# Finding a crystal with a set elastic constant C11 among crystals that contain molybdenum

This search covers 11 crystals that contain molybdenum. It looks for an elastic constant C11 of 386 GPa, within 7 GPa. Each run is a PET-MAD-S 1.6 calculation in UPET for a single candidate.

For each candidate, the formation energy was calculated earlier. The table below collects these values.

```
candidate   structure  formation energy (eV/atom)
Ta5MoC6         P-3m1                      -0.596
MoB2           P6/mmm                      -0.283
PtRhMo6        P4/mmm                       0.044
Zr3Mo3C2N4      P-3m1                      -0.547
AlRu2Mo       Heusler                      -0.375
NbPtMo2      P4_2/mmc                      -0.229
RuWMo2        Heusler                       0.191
MoSiC2            R3m                       0.194
HfW2MoN4        P-3m1                      -0.623
MoSiGe           I4mm                      -0.255
Zr2Mo3N5        P-6m2                      -0.878
```

Earlier results cover crystals that contain molybdenum. Within this group, the elastic constant C11 is mostly lower when the formation energy is higher. This trend guides the next choice.

Run 1: PtRhMo6. Result: 262 GPa.

Too low. The next pick is Zr3Mo3C2N4, whose formation energy is lower, at -0.547 eV/atom. It gives 381 GPa.

The condition is fulfilled by this crystal. No further candidates are examined.